### Finding the biaxial strain in the (001) plane that gives Mg2GeO4 (I-42d) the wanted volume per atom

Our question is this: which biaxial strain in the (001) plane brings the volume per atom of Mg2GeO4 (I-42d) to 12.307 Å³, to within 0.030 Å³? To find out, we run calculations with r2SCAN in VASP. For this question, the runs are limited to -3, -1.5, 0, +1.5 and +3 %. Other settings cannot be computed here.

The calculation at 0 % comes first and gives 12.074 Å³.

The value so far is too low. Since stretching a crystal usually gives it more volume, the next run uses +1.5 %, and it gives 12.239 Å³.

Good direction, but not enough. We try +3 %, further on, which gives 12.403 Å³.

Neither +1.5 % nor +3 % gets within the tolerance, even though the target of 12.307 Å³ lies between their results and no setting lies between them. We take +1.5 % as the closest, with 12.239 Å³. For a rough idea, a straight line between the two results meets the target at about +2.1 %.